At which biaxial strain in the (001) plane does the volume per atom of SnO2 (rutile) reach 12.24 Å³, within 0.03 Å³? Calculations with PBEsol+D3 in SIESTA answer this. Calculations are available only at -3, -2, -1 and 0 %.

The first run, at 0 %, gives 12.45 Å³.

The value so far is too high. Since stretching a crystal usually gives it more volume, the next setting is -2 %, which gives 12.14 Å³.

A linear estimate from the last two runs puts the target near -1.4 %. The closest available setting is -1 %, which gives 12.29 Å³.

The target of 12.24 Å³ falls between the results for the adjacent settings -2 % and -1 %, and neither is within the tolerance. Interpolation gives about -1.3 %. Of the settings available, -1 % is closest, with 12.29 Å³.